Density of H4C8N (P-1) as a function of pressure

Sought here is the pressure at which H4C8N (P-1) attains a density of 1.523 g/cm³, within 0.010 g/cm³, as calculated with PET-MAD-S 1.6+D3(BJ) in UPET. Calculations can only be run at 0, 0.5, 1, 1.5 and 2 GPa.

The first run, at 0 GPa, gives 1.402 g/cm³. Because pressure raises the density, a value that is too low calls for a move toward 1 GPa. The run there gives 1.520 g/cm³. The target of 1.523 g/cm³ is met within the tolerance, and no further runs are needed.